**Picking one of the crystals of space group P4/mmm by its minimum direct gap**

Our goal is a crystal with a minimum direct gap of 0.865 eV, within 0.080 eV, among 11 crystals of space group P4/mmm. With r2SCAN in VASP, we calculate one candidate at a time until we find one.

The table below lists the formation energy of every candidate, taken from earlier calculations.

```
candidate	formation energy (eV/atom)
KScZr2O6	-3.1761
Ba2NbInO6	-2.8862
Sr2ScTaO6	-3.4585
LaLuAl2O6	-3.5713
W2MoO9	-2.1866
ScInN2	-1.0265
BaSrHfSnO6	-3.1184
Ba2LuTaO6	-3.4042
Ba3Zr2TiO9	-3.5728
SrTiAl2O6	-2.9388
Mg2ZrTiO6	-2.7481
```

We can guide the search with a trend seen in earlier results for crystals of space group P4/mmm: where the formation energy is higher, the minimum direct gap is mostly smaller.

As a first candidate we take SrTiAl2O6, which gives 1.018 eV. Since we are above the target, the next candidate should have a higher formation energy. We choose Mg2ZrTiO6, whose formation energy is −2.7481 eV/atom, and get 1.654 eV. Contrary to the rule of thumb, Mg2ZrTiO6 takes us further from the target. Clearly the formation energy does not decide everything, and the search goes on. Since we are above the target, the next candidate should have a higher formation energy. We choose W2MoO9, whose formation energy is −2.1866 eV/atom, and get 0.918 eV. This crystal is therefore the one we were looking for, and the search ends here.